The target is a volume per atom of 10.25 Å³ for Ga4InN5 (R-3m), within 0.02 Å³, and the setting to find is the biaxial strain in the (0001) plane. The runs used PET-OMat-S in UPET. We can only run the calculations at -1, -0.5, 0, +0.5 and +1 %.

Run one, at 0 %: 10.43 Å³. The value so far is too high. Since stretching a crystal usually gives it more volume, the next run was -0.5 %, which gave 10.34 Å³. The linear estimate from the last two runs is about -1.00 %. The closest setting available is -1 %, giving 10.25 Å³. This lies within the tolerance of the target, which ends the search.